**Share of Ag replaced by Au as a means of setting the bulk modulus of Ag (fcc)**

The aim here is to find the share of Ag replaced by Au for which Ag (fcc) has a bulk modulus of 113.9 GPa, within 3.0 GPa, using r2SCAN calculations in the unnamed plane-wave code. Runs are limited to 0, 25, 50, 75 and 100 %, and no intermediate settings are available.

The first run, at 100 %, gives 155.2 GPa. At the extreme setting used first, the value was too high. Settings on one side are therefore the only ones left, and 75 % was tried next. It gave 141.2 GPa. The last two results define a straight line that meets the target at about 26 %. At 25 %, the nearest setting available, the value is 115.2 GPa. The result is within the tolerance of the target value, so no further runs are needed.

The table below gives the complete set of runs described here, in chronological order.

| share replaced (%) | bulk modulus (GPa) |
|---|---|
| 100 | 155.2 |
| 75 | 141.2 |
| 25 | 115.2 |